Using HSE06@PBE in GPAW, I compute the minimum direct gap of one candidate after another among 14 crystals that contain bromine until one is at 3.2 eV to within 0.2 eV. The crystal structures had been relaxed with PBE before these calculations.

Candidates with their mean atomic mass, known in advance:

\begin{tabular}{lrr}
\hline
candidate & structure & mean atomic mass (u) \\
\hline
Li2BrCl & R-3m & 32 \\
SrLi4Se2Br2 & P4/mmm & 48 \\
CsPbIBr2 & Pmmm & 125 \\
Tl2IBr & P4/mmm & 154 \\
Rb2SnBr6 & Fm-3m & 85 \\
Cs2BaPbBr6 & P4/mmm & 109 \\
K4Br3Cl & Cmmm & 54 \\
RbPb2PBr2 & P-6m2 & 115 \\
Li4BrCl3 & Cmmm & 27 \\
Cs2SnI3Br3 & Fmm2 & 112 \\
CsSrBr3 & P1 & 92 \\
LiTlBr2 & P4/mmm & 93 \\
Ag2BrCl & P4/nmm & 83 \\
Cs2Sn2Br3Cl3 & P4mm & 85 \\
\hline
\end{tabular}

Earlier results for crystals that contain bromine show that those with a higher mean atomic mass mostly have a smaller minimum direct gap. I use this to choose the next candidate.

1. Candidate 1 is CsSrBr3. Result: 5.5 eV.
2. The result is above the target, so I picked CsPbIBr2, with a higher mean atomic mass of 125 u. Result: 3.3 eV.

Close enough to 3.2 eV. This is the one.